Looking through crystals that contain zirconium to match a required mean nearest-neighbour distance

Among 11 crystals that contain zirconium, the aim was to find one with a mean nearest-neighbour distance of 2.19 Å, within 0.02 Å. Each candidate was calculated separately with PBEsol in the unnamed code.

For all candidates, the mean atomic mass was already available, as shown in the table.

```
candidate,structure,mean atomic mass (u)
ZrSiGeSnO8,P-1,36.6
BaSrZr2O6,I-42m,50.3
Lu3ZrSe4,Pm-3m,116.5
Mg2Zr3TiO10,Cm,33.1
Zr2Ti2VN5,Imm2,39.9
Zr3Nb2Cr3N8,Pm,45.5
ZrO2,rutile,41.1
ZrTiPb2O6,Cm,64.9
Zr2HfTiO8,P2/m,44.7
ZrCr2,P6_3/mmc,65.1
Zr3HfO8,R-3m,48.3
```

The choice was guided by earlier results for crystals that contain zirconium, in which a higher mean atomic mass was mostly found together with a larger mean nearest-neighbour distance. The search began with Lu3ZrSe4. Its mean nearest-neighbour distance came out as 2.76 Å. This was too high, so a crystal with a lower mean atomic mass was chosen next: ZrCr2, whose mean atomic mass was 65.1 u. It gave 2.60 Å. Because the result was too high, the search turned to a lower mean atomic mass. Mg2Zr3TiO10, with a mean atomic mass of 33.1 u, gave 1.98 Å. The last two results, joined by a straight line, pointed to a mean atomic mass of about 43.9 u. The next candidate was therefore Zr2HfTiO8, with 44.7 u, and it gave 2.03 Å. This was too low, so a crystal with a higher mean atomic mass was chosen next: BaSrZr2O6, whose mean atomic mass was 50.3 u. It gave 2.21 Å. This crystal was therefore the one sought, found after five runs.